## Determination of the share of Ta replaced by Nb at which TaAsO5 (Pnma) attains a target formation energy

The aim was to find the share of Ta replaced by Nb for which the formation energy of TaAsO5 (Pnma) equals -1.968 eV/atom to within 0.004 eV/atom. To this end, PBE calculations were run with GPAW 26.7.0. No runs can be carried out except at 0, 25, 50, 75 and 100 %.

A first calculation was made at 0 %, yielding -1.984 eV/atom. A value below the target was obtained in the first run, which used a setting at one end of the range. The search is therefore continued on the one remaining side, with 50 %. The result is -1.947 eV/atom.

A straight line through the last two runs reaches the target at about 22 %. The nearest available setting, 25 %, was used next and gave -1.966 eV/atom. This lies within the tolerance, and the search is ended.

All runs described above are listed in the table below in the order in which they were performed.

| share replaced (%) | formation energy (eV/atom) |
|---|---|
| 0 | -1.984 |
| 50 | -1.947 |
| 25 | -1.966 |